We search 12 crystals of three elements for a Young's modulus of 381 GPa, within 10 GPa, calculating one candidate at a time with PET-OMat-S in UPET.

The table lists the volume per atom of every candidate, taken from earlier calculations.

```
candidate	structure	volume per atom (Å³)
V3Cr3Ga2	Pmm2	12.9
YGaN2	P-6m2	14.8
InBO3	R-3c	10.9
TaMnZn	Ama2	14.1
Ge2SiN4	Cc	11.0
Co6Cu5Ru3	P3m1	12.0
LaAlRu	Imma	20.2
Ru6WMo	P-6m2	14.3
Al6NiCu2	P-3m1	15.8
ZrGeN2	P4/mmm	12.2
HfV2C3	Immm	10.2
Ta2WC3	P-3m1	11.0
```

Among crystals of three elements, a larger volume per atom has mostly gone with a lower Young's modulus in earlier results, and the search uses this. Starting with InBO3, we obtain a Young's modulus of 181 GPa. The result is below the target. We turn to HfV2C3, whose volume per atom is smaller at 10.2 Å³, and obtain 387 GPa. With a value this close to the target of 381 GPa, this crystal is the answer, found after two runs.